Here the biaxial strain in the (001) plane is varied until the calculated mean nearest-neighbour distance of MgSiO3 (Cmcm) lies within 0.001 Å of 1.835 Å. All runs use PBEsol in VASP 6.6.1. No runs can be made between the listed settings, which are -3, -2, -1 and 0 %.

Starting at -1 %, the workflow obtains 1.843 Å.

The value obtained so far is too high. Because stretching a crystal usually moves its atoms apart, the search moves to -2 %, which gives 1.835 Å. The result is within the tolerance, so the workflow accepts it and stops the search.